### Status of the search among crystals that contain scandium for a wanted formation energy

The task is to find, among 13 crystals that contain scandium, a crystal whose formation energy is −3.3447 eV/atom to within 0.0900 eV/atom. Each candidate is calculated separately using the unnamed code with r2SCAN+rVV10.

For each candidate, the mean nearest-neighbour distance from earlier calculations is listed below.

| candidate | structure | mean nearest-neighbour distance (Å) |
|---|---|---|
| Y7ScIn4N12 | I4/mmm | 2.364 |
| Sc3BiTe2Se4 | Cm | 2.746 |
| ScAlSb2O6 | R3m | 1.952 |
| Sc2TaVO8 | I-4 | 1.866 |
| ScZnInO4 | R3m | 2.024 |
| LaScTa2S8 | Cm | 2.407 |
| Sc4InN5 | Immm | 2.232 |
| ScPbPBr2 | P-6m2 | 2.828 |
| La3ScO6 | Cm | 2.218 |
| Sc2SnTe4 | R-3m | 2.951 |
| YSc4GaN6 | Cmmm | 2.221 |
| ScRu2BiO6 | R3 | 2.074 |
| Sc3InO | Pm-3m | 2.393 |

Earlier results for crystals that contain scandium show that those with a larger mean nearest-neighbour distance mostly have a higher formation energy, and I used this to guide my choice.

The first calculation, for ScAlSb2O6, gives −2.4470 eV/atom. Since the result is too high, I moved to Sc2TaVO8, whose mean nearest-neighbour distance is smaller at 1.866 Å. The result is −3.3299 eV/atom. With this result, I have found the crystal I was looking for, after two runs.